### Controlling the maximum zone-centre phonon frequency without LO shift of GaSe (single layer) with the biaxial strain in its plane: a worked exercise

Problem: at which biaxial strain in its plane does the maximum zone-centre phonon frequency without LO shift of GaSe (single layer) reach 306 cm⁻¹, within 1 cm⁻¹? We answer this with calculations using PBEsol in VASP. The allowed settings are -0.8, 0, +0.8 and +1.6 %, and no others.

The first run is at +0.8 %. It gives 303 cm⁻¹. We are below the target. To find the direction, we make a second run at 0 %. It yields 306 cm⁻¹. This is within the tolerance. The search ends here.